# AlWS4 (Cmmm): locating the share of S replaced by Se that yields a chosen volume per atom

This entry records a search for the share of S replaced by Se at which AlWS4 (Cmmm) has a volume per atom of 20.975 Å³, to within 0.200 Å³. All runs use SevenNet-l3i5 in SevenNet 0.13.0. Calculations could be carried out only at the following settings: 0, 25, 50, 75 and 100 %.

At 75 %, the result was 22.116 Å³. As the value is too high and the direction is not yet known, a second point was calculated at 25 %. The result was 20.278 Å³.

A straight line through the last two runs reaches the target at about 44 %. The nearest available setting, 50 %, gave 21.024 Å³. The target is thus met within the tolerance, and the search concludes.

All runs mentioned so far are summarised below, in the order they were made.

| share replaced (%) | volume per atom (Å³) |
|---|---|
| 75 | 22.116 |
| 25 | 20.278 |
| 50 | 21.024 |